Determination of the pressure at which CaZrAl2O6 (R32) attains a specified lattice parameter a

This entry documents a search for the pressure at which CaZrAl2O6 (R32) attains a lattice parameter a of 5.187 Å (tolerance 0.002 Å), using PBEsol in Quantum ESPRESSO. Results exist for the settings 0, 1.5, 3 and 4.5 GPa only. Intermediate settings were not computed.

A first calculation at 0 GPa gives 5.210 Å.

As pressure usually shortens the lattice parameters, and the value obtained so far was too high, the search continued with 3 GPa. The result was 5.188 Å.

This value lies within the tolerance of the target, and the search stops after two runs.